## Finding the biaxial strain in the (11-20) plane at which VInC2 (R3m) reaches a wanted mean nearest-neighbour distance

At which biaxial strain in the (11-20) plane does the mean nearest-neighbour distance of VInC2 (R3m) reach 1.9431 Å, within 0.0010 Å? We answer this with PBEsol calculations in GPAW 26.7.0. Runs can be performed at 0, +1.5, +3 and +4.5 %, but not at any intermediate setting.

Our first run is at +4.5 % and gives 1.9662 Å.

The value we have is too high, and stretching a crystal usually moves its atoms apart. This places the next run at +3 %, which returns 1.9578 Å.

A linear estimate from the last two results points to about +0.4 %, so we run at 0 % and obtain 1.9432 Å.

The result falls within the tolerance, and no further runs are needed.